We now use Quantum ESPRESSO 7.5 and PBEsol to find out at what strain along [001] under uniaxial stress the mean nearest-neighbour distance of TiTaC2 (P2/m) comes to 2.1692 Å, allowing a tolerance of 0.0006 Å. Each calculation has to use one of the settings listed here: -1.5, -0.75, 0, +0.75 and +1.5 %.

At +0.75 %, the first run comes out at 2.1662 Å. So far the value is too low. Since stretching a crystal usually moves its atoms apart, the next setting to try is +1.5 %, which gives 2.1693 Å. That is close enough to the target of 2.1692 Å, and we can stop.